Which of 15 crystals of space group Fm-3m has a density of 17.3 g/cm³, within 0.2 g/cm³? We calculate the density for one candidate at a time, with PBE in the unnamed plane-wave code.

Each candidate's mean atomic mass is known beforehand:

```
candidate   mean atomic mass (u)
ScZn2SbO6                   39.3
Sr2MgBiO6                   50.5
Cs3AlF6                     54.0
ZrNiF6                      33.0
AlFe6SbN2                   51.2
ScCd2SbO6                   48.8
AgAu7                      185.8
Sc6Al2CN                    35.0
BiF3                        66.5
ScHg2SbO6                   66.4
Cs2InTlCl6                  79.8
Y2Sc6CN                     47.4
Fe3Sn                       71.6
Sr2HfPbO6                   65.7
Cs2GaCuI6                  116.0
```

Earlier results show that for crystals of space group Fm-3m the mean atomic mass and the density mostly rise together: a higher mean atomic mass, a higher density. The choice follows this rule. The first candidate is Y2Sc6CN, with a density of 3.8 g/cm³. Too low. We move to a higher mean atomic mass and take Cs2GaCuI6 (116.0 u), which gives 5.0 g/cm³. The result is below the target, so the next candidate has a higher mean atomic mass. AgAu7, at 185.8 u, gives 17.2 g/cm³. With the target, 17.3 g/cm³, met, this is the crystal sought. The search ends after three runs.